Which of 12 crystals that contain niobium comes to a shear modulus of 143.24 GPa, within 5.00 GPa, was determined through successive PET-MAD-S 1.6 calculations in UPET, one candidate per run. The table below lists the candidates together with their formation energy, taken from earlier calculations.

```
candidate           formation energy (eV/atom)
Ta3Nb2C5 (C2/m)                        -0.7249
Ta2NbGe6 (C222)                        -0.2382
Ti4NbRuC3N3 (Pm)                       -1.0911
Ti2Nb2C3N (I4/mmm)                     -1.0980
TaNb7N8 (Fmm2)                         -1.3686
Nb2AsP (P1)                            -0.9456
Nb2Mo (P-3m1)                          -0.0404
TaNb4C5 (Amm2)                         -0.3405
Ta2Nb2AsP3 (C2)                        -0.9665
Nb2AsP (Cm)                            -0.9540
TiNbSi2 (Pmmm)                         -0.4268
NbSi4C5 (R3m)                          -0.1852
```

Earlier results for crystals that contain niobium show that those with a higher formation energy mostly have a lower shear modulus, and this trend guided the choice.

The first candidate is Ta3Nb2C5, whose shear modulus comes out as 125.74 GPa. Since the value falls short of the target, the next candidate is Nb2AsP (P1), whose formation energy is lower at -0.9456 eV/atom. Its result is 93.51 GPa. For Nb2AsP (P1), the value went in the opposite direction to that expected, so the formation energy alone does not determine the outcome. As the value is below the target, TaNb7N8 is chosen next for its lower formation energy of -1.3686 eV/atom, and it gives 201.49 GPa. A linear estimate from the two latest results places the target near a formation energy of -1.1404 eV/atom. The nearest remaining crystal is Ti2Nb2C3N (-1.0980 eV/atom), which yields 179.25 GPa. The value being too high, the search turns to Ta2Nb2AsP3, which has a higher formation energy (-0.9665 eV/atom). Its calculated value is 99.36 GPa. The straight line connecting the two most recent results reaches the target at a formation energy of about -1.0387 eV/atom, so Ti4NbRuC3N3, with -1.0911 eV/atom, is calculated next. It gives 141.07 GPa. This crystal is therefore the one that was sought, and the search ended there.